The task is to find which of 11 crystals that contain oxygen has a longitudinal speed of sound of 6.789 km/s, within 0.100 km/s. The longitudinal speed of sound is calculated for one candidate at a time with r2SCAN in the unnamed plane-wave code.

For all candidates the mean atomic mass is available in advance:

```
candidate  structure  mean atomic mass (u)
MgZnO2          P3m1                  30.4
KLaSn2O6       Fm-3m                  51.1
TiSiO4         F-43m                  23.3
MoO3       ReO3 type                  36.0
SiGeO4          Cmmm                  27.5
YGaO3            R32                  41.3
Ti2N2O        Cmc2_1                  27.9
InCuO2      P6_3/mmc                  52.6
Li2NiO2         Immm                  20.9
K2TaBiO6       Fm-3m                  56.4
LuSc2AlO6         R3                  38.8
```

Among crystals that contain oxygen, a higher mean atomic mass has mostly been found together with a lower longitudinal speed of sound in earlier results. This trend is used to select candidates.

First run: Li2NiO2, with a longitudinal speed of sound of 7.032 km/s. Too high. Moving to a higher mean atomic mass, the next run is TiSiO4 (mean atomic mass 23.3 u), with a result of 9.152 km/s. The result for TiSiO4 moved away from the target, contrary to the rule of thumb, so the mean atomic mass is not the only factor. The search continues. Since the value is above the target, YGaO3 is chosen next for its higher mean atomic mass of 41.3 u. It yields 6.885 km/s. This crystal is the one sought, and the search ends.